# Crystals with the rock-salt structure with a prescribed density

A density of 5.49 g/cm³, within 0.20 g/cm³, is sought among 12 crystals with the rock-salt structure, calculating the candidates one by one with PET-OMat-S in UPET.

For all candidates, the mean atomic mass is known in advance:

| candidate | mean atomic mass (u) |
|---|---|
| ZnSe | 72 |
| InCl | 75 |
| SiSb | 75 |
| CdSe | 96 |
| LiF | 13 |
| AlSb | 74 |
| FeSi | 42 |
| TbN | 86 |
| HgSe | 140 |
| LaO | 77 |
| ZrN | 53 |
| ZrB | 51 |

In crystals with the rock-salt structure, as earlier results show, the density mostly rises with the mean atomic mass, being higher where the mean atomic mass is higher, and the choice follows this.

For ZrN, the first candidate, the density comes out as 7.20 g/cm³. Since the result lies above the target, the next candidate should have a lower mean atomic mass. The choice is LiF (13 u), giving 2.57 g/cm³. A straight line through the last two results puts the target at a mean atomic mass of about 38 u. Of the crystals left, FeSi comes nearest, at 42 u, and gives 5.44 g/cm³. This crystal is therefore the one sought, found after three runs.